Which strain along [001] under uniaxial stress gives InAs (zinc blende) a transverse strain of 0.3 %? The tolerance is 0.1 %. Runs with r2SCAN in the unnamed code settle this. Only the settings -2, -1, +1 and +2 % are available for runs.

A first calculation at −2 % yields 0.7 %. The result up to now is too high. The relevant fact is that a crystal that is stretched in one direction usually shrinks across it. This points toward −1 %. At −1 % the value is 0.4 %. The result matches the target of 0.3 % within the tolerance. The search stops after two runs.